# Target transverse strain for FeNiCl4 (C2/m): search over strain along [010] under uniaxial stress

For FeNiCl4 (C2/m), the strain along [010] under uniaxial stress giving a transverse strain of -0.454 % within 0.040 % is located by calculations with rev-vdW-DF2 in VASP. Runs can be performed at -1.6, -0.8, +0.8 and +1.6 %, and at no other setting.

Starting at -1.6 %, the calculation returns 0.439 %. It is known that a crystal that is stretched in one direction usually shrinks across it. As the value was too high, the search moved to -0.8 %, and the result was 0.212 %. Linear estimation from the last two runs places the target near +1.55 %. The closest available setting, +1.6 %, gives -0.430 %. This lies within the tolerance of the target value, and the search ends here.